### Determination of the biaxial strain in its plane at which HfSeS (single layer) reaches a target band gap

Target: band gap of HfSeS (single layer) equal to 0.693 eV, tolerance 0.020 eV. Variable: biaxial strain in its plane. Method: PBEsol. Program: VASP 6.6.1. Runs are available only at the following settings: -1, 0, +1 and +2 %.

The initial calculation at 0 % yields 0.561 eV. Result too low. To establish the direction, the next run is at +1 %: 0.692 eV. This meets the target: at +1 % the value is 0.692 eV. The search used two runs.